Calculations with GLLB-SC in GPAW are used to locate the biaxial strain in the (0001) plane at which the minimum direct gap of ZrSiC2 (P6_3mc) reaches 1.99 eV to within 0.01 eV. The crystal structures had been relaxed with PBE before these calculations. Runs are limited to -0.75, 0, +0.75 and +1.5 %, and no intermediate settings are available.

At 0 %, the starting point, the result is 1.89 eV. The value falls short of the target. Since one run alone does not indicate the direction, we try +0.75 % next and obtain 1.95 eV.

From the last two runs, a linear estimate puts the target at roughly +1.25 %. The run at +1.5 %, the nearest available setting, gives 2.01 eV. The settings +0.75 % and +1.5 % are neighbours, and their results bracket the target of 1.99 eV. Neither result is within the tolerance, so no setting satisfies the search. The best available is +1.5 %, which gives 2.01 eV, while a linear estimate places the target at about +1.25 %.

A summary of these runs, in the order in which they were performed, is given in the following table.

```
strain (%),minimum direct gap (eV)
0,1.89
0.75,1.95
1.5,2.01
```